This search looked for the strain along [0001] under uniaxial stress at which PtSn (NiAs type) had a volume per atom of 20.238 Å³, within 0.009 Å³. All runs used r2SCAN in VASP 6.6.1. Runs could be carried out only at -1.5, -1, -0.5 and 0 %.

The first run, at 0 %, gave 20.352 Å³. So far the value had been too high. It is established that stretching a crystal usually gives it more volume, so -0.5 % was chosen for the next run, and it gave 20.306 Å³.

Since the last step had not gone far enough, the next run was at -1 %. The result was 20.262 Å³. A linear estimate from the last two runs put the target at about -1.27 %, so we ran at -1.5 %, the closest setting available. It gave 20.219 Å³. We found no available setting that gave 20.238 Å³ within the tolerance. The target fell between the results of the adjacent settings -1.5 % and -1 %, with -1.5 % the closer at 20.219 Å³. A linear estimate put the crossing near -1.28 %.